We are looking for a crystal with an electron affinity of 3.62 eV, within 0.05 eV, among 14 films that contain phosphorus. The electron affinity of each candidate is calculated with PBE in GPAW 26.7.0, one by one. The structures themselves were not relaxed in these calculations. That step had been done earlier with PBEsol.

Earlier calculations already give the band gap of each candidate, as listed below.

```
candidate            crystal structure                    film  band gap (eV)
BP(110)                              –  10 Å, P at the surface           0.51
CdGeAsP(11-20)                     R3m                   8.1 Å           0.22
GaInP2(100)                     Pmn2_1                   8.0 Å           1.76
Ga3Bi2P(100)                      Imm2                   8.5 Å           0.61
B3PN2(11-20)                      P3m1                   5.5 Å           1.10
Al2GaInP4(11-20)                  P3m1                   7.8 Å           1.90
Ga2In2SbAsP2(11-20)                  –  8 Å, Sb at the surface           1.31
AlGa4InAs2P4(010)                   Cm                   5.9 Å           0.18
ScInPN(11-20)                      R3m                   7.5 Å           1.31
Ga2PN(11-20)                      P3m1                   7.0 Å           1.16
Al2AsP(010)                     Pmc2_1                  13.6 Å           1.34
Ga2InAsP2(010)                    Imm2                  12.0 Å           0.65
In2SbP(11-20)                      R3m                   6.5 Å           0.33
In3Sb2P(010)                      Imm2                  13.4 Å           0.39
```

Past results for films that contain phosphorus point the way, since a larger band gap in these crystals has mostly come with a smaller electron affinity. First up is B3PN2(11-20), and its electron affinity is 3.96 eV. The value lies above the target. A crystal with a larger band gap should help, so GaInP2(100) (1.76 eV) is next, giving 3.71 eV. The result is above the target, so we turn to a crystal with a larger band gap, namely Al2GaInP4(11-20) (1.90 eV), which gives 3.64 eV. That matches the target of 3.62 eV, so this crystal is the one the search was after.